The task is to find the pressure at which GeO2 (rutile) has a lattice parameter a of 4.362 Å, to within 0.004 Å. The calculations use rigid-ion Morse in LAMMPS 22 Jul 2025. The runs were limited to 0, 4, 8, 12 and 16 GPa, and any answer has to be chosen from among these settings.

Run one is made at 0 GPa. It gives 4.426 Å. The value so far is too high. Since pressure usually shortens the lattice parameters, the next setting to try is 4 GPa, which gives 4.403 Å. From the last two runs, a linear estimate places the target at roughly 11.1 GPa. The next run is at 12 GPa, the closest available setting, and yields 4.363 Å. This meets the target within the tolerance, and the search stops after three runs.

The complete set of runs described here is given in the table that follows, in chronological order.

```
pressure (GPa)  a (Å)
0               4.426
4               4.403
12              4.363
```